**Finding the strain along [100] under uniaxial stress that gives Cu3AuGe4 (P2/m) the wanted volume per atom**

I wanted to find the strain along [100] under uniaxial stress at which Cu3AuGe4 (P2/m) had a volume per atom of 16.236 Å³, to within 0.020 Å³, and ran PBEsol calculations in VASP to find it. The calculations could only be run at -3, -1.5, 0, +1.5 and +3 %.

At 0 %, the first result was 16.136 Å³. Since stretching a crystal usually gives it more volume and the current value was too low, the next run went to +3 %. That run gave 16.333 Å³.

Drawing a straight line through the last two results put the target at roughly +1.5 %, so I ran the closest available setting, +1.5 %. It gave 16.235 Å³. That was within the tolerance of the target, so the search stopped there.